Using PBE in VASP, the surface energy is calculated for one candidate after another, in order to find which of 12 films that contain tungsten reaches 0.727 J/m² within 0.100 J/m².

The mean nearest-neighbour distance of each candidate is known from earlier calculations and is listed below.

```
candidate	crystal structure	film	mean nearest-neighbour distance (Å)
WSiGe(100)	Cmmm	9.3 Å	2.5614
WSiC2(11-20)	P6_3mc	6.2 Å	1.8927
TaW(100)	P2/m	9.4 Å	2.6585
WC(10-10)	NiAs type	10.1 Å	2.1654
WMo2(001)	Fmmm	6.7 Å	2.6812
TiWSi4(110)	F222	6.1 Å	2.4490
NbW2Si6(100)	C2/m	4.0 Å	2.4372
HgWTeO6(100)	P-42_1m	10.6 Å	1.8902
WP2(100)	C2/m	7.4 Å	2.4341
TaWMo(110)	Fmm2	6.6 Å	2.6435
HfWO4(001)	P2_1	5.2 Å	1.9663
TiWC(11-20)	P3m1	6.0 Å	2.0607
```

Among films that contain tungsten, a larger mean nearest-neighbour distance has in earlier results mostly gone with a higher surface energy, and the search is guided accordingly.

1. For TaWMo(110), the first candidate, the calculation gives 3.265 J/m².
2. To lower the result, the search moves to a smaller mean nearest-neighbour distance: HgWTeO6(100), with 1.8902 Å, gives 0.307 J/m².
3. The last two results, joined by a straight line, point to a mean nearest-neighbour distance of about 1.9972 Å. The nearest candidate left is HfWO4(001) (1.9663 Å), which gives 1.984 J/m².
4. A straight line through the last two results puts the target at a mean nearest-neighbour distance of about 1.9093 Å. Of the crystals left, WSiC2(11-20) comes nearest, with 1.8927 Å. It gives 1.938 J/m².

The search therefore ends without a match. On the evidence of the results so far and the rule that guided the search, the wanted crystal should have a mean nearest-neighbour distance between 1.8902 Å and 1.8927 Å, yet none of the untried candidates falls within that interval. The closest value obtained was that of HgWTeO6(100), at 0.307 J/m².